The energy above the bulk of sheets that contain bromine: a search for a target value

Here we search among crystals. There are 9 sheets that contain bromine to choose from. We want an energy above the bulk of 0.268 J/m² (within 0.005 J/m²). Each calculation uses VASP 6.6.1 with r2SCAN+D3(BJ) and covers one candidate.

Before we start, here is the mean nearest-neighbour distance of each candidate, taken from earlier calculations.

```
candidate          form  mean nearest-neighbour distance (Å)
InBr3          3 layers                                2.692
Zn2PBr         2 layers                                2.353
CdGeBr6    single layer                                2.534
TiPBr          2 layers                                2.493
NbSeSBr2   single layer                                2.460
IrBr3          2 layers                                2.496
NbS2Br2        2 layers                                2.389
CdBr2          5 layers                                2.787
BiBrO          2 layers                                2.610
```

Here a rule from sheets that contain bromine helps. As the mean nearest-neighbour distance goes up, the energy above the bulk mostly goes down in these crystals. We choose accordingly.

The first candidate is InBr3. Its energy above the bulk comes out at 0.185 J/m². Since the value is too low, a crystal with a smaller mean nearest-neighbour distance is chosen next. This is IrBr3, with 2.496 Å, and it gives 0.251 J/m². Fit a straight line to the last two points. The target falls at a mean nearest-neighbour distance of roughly 2.446 Å. We pick NbSeSBr2 (2.460 Å), the nearest one left. We get 0.265 J/m². This crystal is the one we were looking for.